The task is set for AlGaPN (P3m1). At which thickness of a film with (11-20) faces does its minimum direct gap come to 0.560 eV, within 0.040 eV? Calculations with PBE in Quantum ESPRESSO are used to answer this. No settings other than 5.3, 7.1, 8.9 and 10.6 Å can be used for the runs.

The search is started at 10.6 Å. The result is 0.425 eV. Too low a value was returned by the first run. That run had been made at an extreme setting. For this reason the remaining candidates all lie on one side, and 7.1 Å is taken next. The result is 1.067 eV. One result at 7.1 Å and one at 10.6 Å enclose the target. So the next run is made at 8.9 Å, giving 0.583 eV. With this, the tolerance is met after three runs. No further runs are made.